Which of 11 crystals of two elements has a shear modulus of 127.73 GPa, within 4.00 GPa? Candidates are calculated one by one, using BLYP in VASP. Previous calculations provide the volume per atom for each candidate, as follows.

| candidate | volume per atom (Å³) |
|---|---|
| InP (wurtzite) | 28.017 |
| YSe (rock salt) | 25.330 |
| YB6 (Pm-3m) | 10.002 |
| BP (wurtzite) | 12.124 |
| TiAl (P4/mmm) | 16.700 |
| AlP (wurtzite) | 21.536 |
| YSe (zinc blende) | 34.200 |
| WB2 (P6/mmm) | 9.226 |
| LaB6 (Pm-3m) | 10.482 |
| GaP (wurtzite) | 21.982 |
| LuB6 (Pm-3m) | 9.869 |

Past results for crystals of two elements suggest that a larger volume per atom mostly means a lower shear modulus, and this is used to guide the search.

1. First candidate: YB6, giving a shear modulus of 77.55 GPa.
2. Next comes WB2, chosen for its smaller volume per atom of 9.226 Å³ because the last result was too low, and it yields 130.48 GPa.

That identifies the crystal sought. The search is complete after two runs.